The question is at which pressure the density of GaIn5As6 (P-4m2) reaches 5.31 g/cm³, within 0.01 g/cm³. I answered it with MACE-MPA-0 calculations in MACE 0.3.16. Keep in mind that runs are only possible at 0, 0.5, 1 and 1.5 GPa, so the answer has to be one of those settings.

Starting at 1 GPa, the result is 5.36 g/cm³.

The current value is too high, and pressure raises the density. That makes 0.5 GPa the sensible next step. It gave 5.31 g/cm³.

Good enough, as it's inside the tolerance, and the search ends there.